## Crystals of space group P6/mmm: search by density of states near the Fermi level

Which of 10 crystals of space group P6/mmm has a density of states near the Fermi level of 0.22 states/eV per atom, within 0.03 states/eV per atom? We calculate the density of states near the Fermi level one candidate at a time with vdW-DF-cx in SIESTA. Previous calculations supply the mean nearest-neighbour distance for all candidates. We list them here.

```
candidate  mean nearest-neighbour distance (Å)
TlPb2                                    3.290
CaPd5                                    2.715
ScPt5                                    2.700
YRu3Si2                                  2.550
LuPt5                                    2.715
HfBe5                                    2.235
TlBi2                                    3.330
ScBe5                                    2.264
ZnBe5                                    2.191
ZrBe5                                    2.254
```

Among crystals of space group P6/mmm, a larger mean nearest-neighbour distance mostly goes with a higher density of states near the Fermi level, according to earlier results. This guides which candidate we try. We start with ZrBe5, which gives 0.26 states/eV per atom. This is too high, so we move to a crystal with a smaller mean nearest-neighbour distance: ZnBe5, with 2.191 Å. It gives 0.15 states/eV per atom. We need a higher result, so we take HfBe5, with a larger mean nearest-neighbour distance of 2.235 Å. The calculation gives 0.23 states/eV per atom. The search therefore ends with this crystal as the one we are looking for.